Among 10 crystals that contain cobalt, we look for one whose density is 7.0 g/cm³, to within 0.4 g/cm³. Each candidate is calculated in turn with SevenNet-l3i5, using SevenNet.

For every candidate the mean atomic mass is already known, and the table below lists it.

```
candidate      structure  mean atomic mass (u)
CoAu2Rh             C2/m                 138.9
Fe5Co3Ni2           Cmmm                  57.3
CdCoO3              C2/c                  43.9
MnCoB2             I-4m2                  33.9
Ca6Ti2ZnCoO12        R32                  29.7
Co2Ir          CdI2 type                 103.4
TiAl5CoMo         P4/mmm                  42.2
Co2NiPt12           I4/m                 167.8
MnCoN2               R3m                  35.5
CoPtSiGe              Pm                  88.7
```

Within crystals that contain cobalt, earlier results show a higher mean atomic mass mostly paired with a higher density, and this is what guides the choice here.

Starting with CoPtSiGe, we find a density of 10.4 g/cm³. This is too high, so the next candidate should have a lower mean atomic mass: Fe5Co3Ni2, with a mean atomic mass of 57.3 u. It gives 8.5 g/cm³. A straight line through the last two points meets the target at a mean atomic mass of about 32.5 u. The nearest candidate left, MnCoB2 with 33.9 u, gives 7.0 g/cm³. With this, the crystal that matches the target of 7.0 g/cm³ has been found.